Here the task is to find, among 14 crystals of space group Cmcm, a crystal with a Debye temperature of 203.54 K, within 10.00 K. The Debye temperature is calculated in VASP with PBE, candidate by candidate. From earlier calculations, the mean nearest-neighbour distances of the candidates are as follows.

| candidate | mean nearest-neighbour distance (Å) |
|---|---|
| Na2PdAs2 | 2.7222 |
| BiAsO4 | 1.8227 |
| Na2AgAs | 2.8032 |
| TaSbO5 | 1.9082 |
| NaLiH4Cl2O2 | 1.4750 |
| MgHf2O5 | 2.0233 |
| Si | 2.3526 |
| Na2AgSb | 2.9633 |
| LiTaO3 | 1.9177 |
| K2AgBi | 3.2375 |
| Li2AgBi | 2.8462 |
| WSiGe | 2.6511 |
| Cu2S | 2.2235 |
| Li2AgAs | 2.6193 |

Among crystals of space group Cmcm, a larger mean nearest-neighbour distance has mostly gone together with a lower Debye temperature in earlier results, and the choice of candidates follows this trend.

The first candidate is LiTaO3, whose Debye temperature comes out as 275.31 K.

The result is too high. The next candidate therefore has a larger mean nearest-neighbour distance: Cu2S, at 2.2235 Å, which gives 252.57 K.

By a linear estimate, a mean nearest-neighbour distance of about 2.8828 Å should meet the target. Among the remaining crystals, Li2AgBi lies nearest with 2.8462 Å. Its result is 193.62 K.

With this result the search is complete after three runs, and this crystal is the one sought.